Out of 13 crystals that contain nickel, I looked for one with a transverse speed of sound of 2.57 km/s, within 0.05 km/s. Each candidate was calculated in turn using PET-OMat-S in UPET.

The following table lists the known mean atomic mass of each candidate.

```
candidate        structure  mean atomic mass (u)
NiRhRu                P3m1                    88
TaCo2Ni               Pmm2                    89
Ni3Cu3Ir2             P2/c                    94
In4NiCu7             P-3m1                    80
HfNiO3                 R-3                    57
Co3Ni5Si3Ge             Pm                    52
NiF2                rutile                    32
Ni2CuSn               Ama2                    75
TiNbAl3NiRu4          Amm2                    68
Co2Ni4Pt3             C2/m                   104
NiPt2Os             P4/mmm                   160
Co2NiTe4            spinel                    98
LaNiSb        half-Heusler                   106
```

In earlier results for crystals that contain nickel, the mean atomic mass and the transverse speed of sound mostly move in opposite directions, with a higher mean atomic mass going with a lower transverse speed of sound, and this guided the choice.

1. The first candidate is Co3Ni5Si3Ge, and its transverse speed of sound comes out as 3.11 km/s.
2. As this is too high, a crystal with a higher mean atomic mass was needed, and NiRhRu, at 88 u, gives 3.37 km/s.
3. The result for NiRhRu moved away from the target, against the rule of thumb, so the mean atomic mass is clearly not all that matters. The search continues below. Since the result is too high, I moved to LaNiSb, whose mean atomic mass is higher at 106 u, and this gives 2.29 km/s.
4. The result falls short of the target, so TaCo2Ni was chosen for its lower mean atomic mass (89 u). It gives 2.54 km/s.

This lies close enough to the target of 2.57 km/s, so the search ended with this crystal after four runs.